# Pressure required for a given density of B2SbAs (P-4m2)

The aim is to find the pressure at which the density of B2SbAs (P-4m2) reaches 6.29 g/cm³, within 0.03 g/cm³. This is determined by calculations with PBEsol in VASP. Calculations are available only at 0, 4, 8 and 12 GPa.

The search was started at 0 GPa, where a value of 5.76 g/cm³ was obtained. Because pressure raises the density, a result that is too low indicates on which side the next setting lies. 4 GPa was therefore run, giving 5.95 g/cm³. Joining the last two results by a straight line puts the target at roughly 11.2 GPa. At 12 GPa, the nearest available setting, the result was 6.27 g/cm³. This lies within the tolerance, and the search was completed.